The question is which of 11 crystals of three elements has a maximum zone-centre phonon frequency without LO shift of 980 cm⁻¹, within 30 cm⁻¹. The maximum zone-centre phonon frequency without LO shift is calculated with PBEsol in the unnamed code, one candidate at a time.

The mean atomic mass of each candidate, known in advance, is listed here.

```
candidate         mean atomic mass (u)
TiTaC2 (Pmmn)                       63
MgZnTe2 (Pmc2_1)                    86
Al4GaN5 (I-4)                       25
ZnCd5S6 (P3m1)                      68
ErTlSe2 (R-3m)                     132
TiSi3O8 (Cmmm)                      22
ScTaO4 (Pmn2_1)                     48
Ag2BC2 (I4/mmm)                     50
Cd4HgS5 (Imm2)                      81
MgHgS2 (Cm)                         72
TiIrSi2 (Pmmm)                      74
```

Looking at earlier results for crystals of three elements, the ones with a higher mean atomic mass mostly show a lower maximum zone-centre phonon frequency without LO shift, so the mean atomic mass serves as a guide in the choice.

I started with TiTaC2, which gives 672 cm⁻¹.

To bring the value up, the next candidate needs a lower mean atomic mass. That is ScTaO4, with 48 u, which gives 981 cm⁻¹.

So this crystal is the one, found after two runs.